Target: a maximum zone-centre phonon frequency without LO shift of 287.85 cm⁻¹ within 20.00 cm⁻¹, among 15 crystals that contain niobium. Each candidate was calculated individually with AM05 using SIESTA.

The candidates and their known values of mean atomic mass are given in the table below.

| candidate | mean atomic mass (u) |
|---|---|
| NbN (WC type) | 53.46 |
| NbMo (CsCl type) | 94.43 |
| NbAlO4 (Pnc2) | 30.65 |
| NbSiAs (P4/nmm) | 65.30 |
| TiNbN2 (C2/m) | 42.20 |
| Zr2TiNbN4 (Pmmm) | 47.41 |
| TiNbMo2N4 (Pmmm) | 48.59 |
| NbAlCo2 (P4/mmm) | 59.44 |
| Nb2C (CdI2 type) | 65.94 |
| BaSr2Nb3O9 (P-3m1) | 49.02 |
| TaNbC2 (P4/mmm) | 74.47 |
| NbNiSi (half-Heusler) | 59.89 |
| NbCo3 (Cu3Au type) | 67.43 |
| Ba2YNbO6 (Fm-3m) | 55.25 |
| KCaZrNbO6 (F-43m) | 35.93 |

Earlier results for crystals that contain niobium show that those with a higher mean atomic mass mostly have a lower maximum zone-centre phonon frequency without LO shift. This trend guided the choice of candidates.

1. The calculation for NbAlCo2, taken first, yields 354.56 cm⁻¹.
2. To lower the result, a candidate with a higher mean atomic mass was selected: NbSiAs, with 65.30 u. It gives 435.30 cm⁻¹.
3. The result for NbSiAs moved away from the target, contrary to the rule of thumb, so the mean atomic mass alone does not determine the outcome. The search was continued. To lower the result, a candidate with a higher mean atomic mass was selected: NbCo3, with 67.43 u. It gives 276.37 cm⁻¹.

The result matches the target of 287.85 cm⁻¹ within the tolerance, so this is the crystal sought.